Here I try to find, out of 12 crystals of space group R3 that contain nitrogen, one whose minimum optical phonon frequency is 75.47 cm⁻¹ within 5.00 cm⁻¹. Each candidate is calculated separately with PET-OMat-S in UPET. For each candidate, the bulk modulus is available from earlier calculations:

| candidate | bulk modulus (GPa) |
|---|---|
| Zr3Sn3N8 | 117.9 |
| AlGa5N6 | 171.6 |
| TaWMoN3 | 358.1 |
| Si3Ge3N8 | 216.7 |
| In8AsN7 | 98.3 |
| Al2Ga3InN6 | 165.0 |
| Al5GaN6 | 188.6 |
| Zr3Si3N8 | 147.5 |
| ScAl5N6 | 175.5 |
| B6PN5 | 300.7 |
| Si3Sn3N8 | 171.1 |
| Hf3Si3N8 | 160.0 |

In earlier results for crystals of space group R3 that contain nitrogen, the minimum optical phonon frequency mostly rises with the bulk modulus, so a higher bulk modulus points to a higher minimum optical phonon frequency. I picked candidates on that basis.

ScAl5N6 comes first, and its minimum optical phonon frequency is 185.53 cm⁻¹. Since the value is above the target, I choose Zr3Sn3N8, whose bulk modulus is lower at 117.9 GPa. Its result is 78.85 cm⁻¹. With this result, the search is complete. This is the crystal I was after.